The biaxial strain in the (110) plane required for Ba2ZrTiO6 (P4/mmm) to have a mean nearest-neighbour distance of 2.217 Å, within a tolerance of 0.003 Å, is found through a series of PBE calculations in GPAW. Calculations are available only at the settings -3, -1.5, 0, +1.5 and +3 %.

At -1.5 %, the initial run gives 2.183 Å. It is known that stretching a crystal usually moves its atoms apart. As the result so far is too low, the search moves to +1.5 %, where the value is 2.215 Å. The target of 2.217 Å is thereby met within the tolerance, and the search ends after two runs.